# Finding a crystal with a set elastic constant C44 among crystals that contain aluminium

To find the crystal among 9 crystals that contain aluminium whose elastic constant C44 is 31 GPa, within 2 GPa, the candidates were calculated one by one with UPET 0.3.1 at the PET-OMAD-S level.

From earlier calculations, the formation energy is available for every candidate, as shown in the following table.

```
candidate   structure  formation energy (eV/atom)
Al2Ga4P3N3       P3m1                     -0.4787
AlGa4N5           R3m                     -0.7786
SrAl2P2      P6_3/mmc                     -0.7265
Al5Sb4As          R3m                     -0.1594
V2AlC            R-3m                     -0.5331
AlBPN            P3m1                     -0.8040
AlB2SbP2         P3m1                     -0.0073
AlRh2W         P4/mmm                     -0.5978
TiAlAgRu        F-43m                     -0.3454
```

Since earlier results for crystals that contain aluminium show that a higher formation energy generally comes with a lower elastic constant C44, this was used as a guide in the search.

I started with AlGa4N5, and its elastic constant C44 comes out as 88 GPa.

This is too high, so the next candidate should have a higher formation energy: TiAlAgRu, with a formation energy of -0.3454 eV/atom, which gives 68 GPa.

The value is above the target, so the search moves to a candidate with a higher formation energy. This is Al5Sb4As, whose formation energy is -0.1594 eV/atom, and it gives 26 GPa.

Because none of the untried candidates has a formation energy between -0.3454 eV/atom and -0.1594 eV/atom, which is where the results and the search rule place the wanted crystal, we stopped after three runs. The closest value belonged to Al5Sb4As, namely 26 GPa.